**Searching crystals that contain germanium for a target band gap**

Using SCAN in VASP 6.6.1, the band gap was computed candidate by candidate to find, among 13 crystals that contain germanium, one at 0.809 eV within 0.100 eV. Structural relaxation had been performed beforehand with PBEsol.

For all candidates, the mean atomic mass was available beforehand and is listed below.

| candidate | structure | mean atomic mass (u) |
|---|---|---|
| HfTa2Si2Ge4 | P2 | 98.6 |
| CoIrGe2 | P2_1 | 99.1 |
| SiGeSn2Te8 | Imm2 | 113.2 |
| SiGe | Ama2 | 50.4 |
| SiGeO4 | P2_1/c | 27.5 |
| SiGe | P-6m2 | 50.4 |
| ZrGeO4 | P4/nbm | 38.0 |
| Ge3Sn3N8 | Imm2 | 49.0 |
| GePb3C4 | R3m | 92.8 |
| MgCdGe2O6 | R3 | 37.8 |
| Si3Ge3PbC | Pmm2 | 65.2 |
| HfGe2N4 | Cc | 54.3 |
| Si3Ge3SnC | Amm2 | 54.1 |

Previous results on crystals that contain germanium showed the mean atomic mass and the band gap mostly moving in opposite directions, those with a higher mean atomic mass having a smaller band gap. This guided the search.

The calculation for Si3Ge3PbC, the first candidate, yielded 0.000 eV.

The result fell short of the target, so a candidate with a lower mean atomic mass was calculated next. For SiGe (P-6m2), with 50.4 u, the result was 0.675 eV.

A linear estimate based on the last two results gave a mean atomic mass of about 47.5 u. The candidate Ge3Sn3N8, with 49.0 u, was closest and resulted in 0.790 eV.

The search among crystals ended here, as this candidate matched the target within the tolerance.